For Li2O (Pnma), the thickness of a film with (010) faces is varied until the mean nearest-neighbour distance is within 0.003 Å of 1.873 Å. All runs use PBEsol in the unnamed code. No runs are provided outside the set 4.6, 6.2, 7.7 and 9.3 Å.

Run 1: 9.3 Å, result 1.882 Å.

The search started at an end of the setting range. That run gave a value above the target, so the remaining candidates all lie on one side of it. 7.7 Å is next and gives 1.872 Å. The result matches 1.873 Å within the tolerance. The search ends after two runs.